The question is at which pressure the maximum zone-centre phonon frequency without LO shift of ReO3 (ReO3 type) reaches 714 cm⁻¹, within 7 cm⁻¹. We answer it with PBEsol calculations in GPAW. Runs exist for 0, 5, 10, 15 and 20 GPa. Those are the only settings we can pick from.

So first we try 0 GPa. That gives 699 cm⁻¹. So the opening run was at the edge of the range, and it gave too low a value. There is no room to go further out, which means every remaining candidate is on one side. We take 5 GPa next and get 734 cm⁻¹. Here we run out of settings. The target, 714 cm⁻¹, falls between the results for 0 GPa and 5 GPa, which sit next to each other in the list, yet both miss the tolerance. The nearest is 0 GPa with 699 cm⁻¹, and a linear estimate between them puts the target at roughly 2.1 GPa.